I searched for the strain along [001] under uniaxial stress that gives Pb5Te3SeS (I4mm) a transverse strain of 0.140 %, accepting a deviation of 0.010 %. All runs used PBE with Quantum ESPRESSO 7.5. Please keep in mind that only -1.6, -0.8, +0.8 and +1.6 % can be computed. Intermediate settings are not accessible.

At +1.6 %, the calculation gives -0.160 %. Because a crystal that is stretched in one direction usually shrinks across it, and the current value is too low, the appropriate next step is -0.8 %. The run there gives 0.067 %. Linearly, the target would be reached at about -1.57 %. The nearest setting available is -1.6 %, and it yields 0.137 %. This lies within the tolerance, so the search ends here.